Using PET-MAD-S 1.6 in UPET, we look for the biaxial strain in the (111) plane that brings the in-plane stress of AlNi (CsCl type) to 5.095 GPa, within 0.500 GPa. The runs can only be made at the following settings: -1.5, -0.75, +0.75 and +1.5 %.

A first calculation at −0.75 % yields −2.808 GPa. At this point the value is too low. It is known that more stretching needs more tensile stress, so the search moves to +0.75 %. The result there is 2.528 GPa. A linear estimate from the last two runs puts the target near +1.47 %. The nearest setting we can use is +1.5 %. It gives 4.913 GPa. This meets the tolerance, and the search finishes.